Which pressure brings the density of Y (hcp) to 4.708 g/cm³? We accept results within 0.040 g/cm³. Each run is done with Quantum ESPRESSO 7.5 at the PBE level. Runs are only possible at 0, 2, 4 and 8 GPa.

The first run, at 0 GPa, gives 4.494 g/cm³. So far the result is too low. From physics, pressure raises the density. The next setting is chosen on the side this points to. 4 GPa gives 4.903 g/cm³. From a linear estimate, the target lies at about 2.1 GPa. We pick 2 GPa, the nearest available setting, and get 4.705 g/cm³. This value is close enough to the target of 4.708 g/cm³. The search took three runs.